### Mean nearest-neighbour distance of Zn2CdO3 (P3m1) as a function of biaxial strain in the (0001) plane

This entry determines the biaxial strain in the (0001) plane at which Zn2CdO3 (P3m1) attains a mean nearest-neighbour distance of 2.0320 Å, within a tolerance of 0.0009 Å. The calculations use MACE-MPA-0 and were run in MACE. Only the settings -2, -1, 0, +1 and +2 % are accessible to calculation.

Starting at 0 %, one obtains 2.0276 Å. The value obtained so far is too low. Since stretching a crystal usually moves its atoms apart, the next run is made at +2 %, which gives 2.0364 Å. A linear estimate from the last two results places the target near +1.0 %. The run is therefore made at +1 %, the closest setting available, and yields 2.0322 Å. The result is thus close enough to the target, and the search is complete after three runs.